A search over pressure for a given volume per atom in Lu2ScAlO6 (I4/m)

We want to find the pressure at which Lu2ScAlO6 (I4/m) has a volume per atom of 10.3 Å³, within 0.1 Å³. The runs are done with CHGNet 0.3.0, using the chgnet package. We should keep in mind that runs can only be made at the following settings: 0, 4, 8 and 16 GPa.

The first calculation is done at 0 GPa. It gives 11.1 Å³.

The value so far is too high. Since pressure lowers the volume per atom, the next setting should lie on the side this indicates, and so we take 4 GPa, which gives 10.8 Å³.

Treating the last two runs as lying on a straight line, the target falls at about 10.7 GPa. At 8 GPa, the nearest available setting, we find 10.6 Å³.

From a linear estimate based on the last two runs, the target should lie near 14.0 GPa. The run at 16 GPa, as close as the settings allow, gives 10.3 Å³.

This is within the tolerance, and the search is complete after four runs.

The following table gathers the runs from the preceding steps, kept in their original order.

| pressure (GPa) | volume per atom (Å³) |
|---|---|
| 0 | 11.1 |
| 4 | 10.8 |
| 8 | 10.6 |
| 16 | 10.3 |